Using GFN1-xTB in tblite 0.8.0, I look for the pressure at which B2PN (Cmm2) reaches a lattice parameter a of 2.851 Å, within 0.001 Å. Runs are available at 0, 1.5, 3, 4.5 and 6 GPa and at no other settings.

I start at 0 GPa and obtain 2.861 Å. My current result is too high, and pressure usually shortens the lattice parameters. I therefore chose 3 GPa and obtained 2.851 Å. This meets the target within the tolerance, which ends the search after two runs.